### Dependence of the change in volume per atom of MgNi3C (Pm-3m) on pressure

The pressure at which the change in volume per atom of MgNi3C (Pm-3m) reaches -1.6 %, within 0.2 %, is determined from r2SCAN calculations performed with VASP. Calculations were restricted to 3, 6, 9 and 12 GPa.

A value of -4.2 % results from the initial calculation at 9 GPa. The result is too low. Since a single run does not indicate which direction to take, a further calculation at 6 GPa is made, yielding -2.9 %. A linear estimate from the last two runs places the target near 3.0 GPa, so the closest available setting, 3 GPa, is used next and yields -1.5 %. The tolerance is therefore satisfied, and the search was completed after three runs.